Out of 10 crystals of space group P2/m that contain nickel, the goal is one with a formation energy of −0.166 eV/atom, within 0.020 eV/atom. Candidates are calculated one after another with r2SCAN in VASP.

The mean nearest-neighbour distance of every candidate is available from previous calculations, listed below.

| candidate | mean nearest-neighbour distance (Å) |
|---|---|
| Al8CoNi4Cu | 2.418 |
| CoNiIrRuSi8 | 2.318 |
| CoNiPdPt | 2.601 |
| MnNiPdPt | 2.658 |
| In4Ni7Au | 2.575 |
| Al5Ni2Ru3 | 2.507 |
| CrNiPdPt | 2.652 |
| NiPdIrRuSi8 | 2.389 |
| Al8CoNi4Ag | 2.415 |
| NiPdRu2Si8 | 2.379 |

Among crystals of space group P2/m that contain nickel, a larger mean nearest-neighbour distance has mostly gone together with a higher formation energy in earlier results, and we can use that to pick candidates.

For CoNiPdPt, the first one tried, the formation energy is −0.026 eV/atom. The result is above the target, so I moved to a crystal with a smaller mean nearest-neighbour distance, namely Al5Ni2Ru3 (2.507 Å). That gives −0.780 eV/atom. A straight line through the last two results puts the target at a mean nearest-neighbour distance of about 2.584 Å. Of the remaining candidates, In4Ni7Au comes nearest (2.575 Å), and it gives −0.076 eV/atom. So the search ends without a hit. Going by the results so far and the rule that guided the search, the crystal we want should have a mean nearest-neighbour distance between 2.507 Å and 2.575 Å, but none of the candidates left untried falls in that window. The closest we got was In4Ni7Au's, at −0.076 eV/atom, after three runs.